Which of 11 crystals that contain yttrium has an effective hole mass of 1.9 mₑ, within 0.1 mₑ? We calculated the effective hole mass one candidate at a time with PBE in FLEUR MaX-R8.1. Before the calculations, the structures were relaxed with a different method, PBEsol.

From earlier calculations, the candidates have the following values of minimum direct gap.

```json
[
  {"candidate": "Y2ScGaN4", "structure": "P2/m", "minimum direct gap (eV)": 0.512},
  {"candidate": "YAl2InN4", "structure": "P2/m", "minimum direct gap (eV)": 1.545},
  {"candidate": "YTaO4", "structure": "P2/c", "minimum direct gap (eV)": 4.490},
  {"candidate": "Y2ScInN4", "structure": "P4mm", "minimum direct gap (eV)": 0.418},
  {"candidate": "YAlN2", "structure": "R3m", "minimum direct gap (eV)": 2.557},
  {"candidate": "YAlO3", "structure": "P6_3/mmc", "minimum direct gap (eV)": 4.054},
  {"candidate": "RbYS2", "structure": "R-3m", "minimum direct gap (eV)": 2.931},
  {"candidate": "Y4InN5", "structure": "R-3m", "minimum direct gap (eV)": 1.176},
  {"candidate": "YGaP2", "structure": "P3m1", "minimum direct gap (eV)": 1.172},
  {"candidate": "YSc2Al2N5", "structure": "R-3m", "minimum direct gap (eV)": 1.411},
  {"candidate": "Y2ScInN4", "structure": "Cm", "minimum direct gap (eV)": 1.360}
]
```

Among crystals that contain yttrium, a larger minimum direct gap has mostly gone with a larger effective hole mass in earlier results, and this guides which candidate to try. Starting with YSc2Al2N5, we obtain 0.4 mₑ. As this falls short of the target, we moved to YTaO4, a crystal with a larger minimum direct gap (4.490 eV), which gives 1.8 mₑ. This is within the tolerance, so the crystal sought has been found after two runs.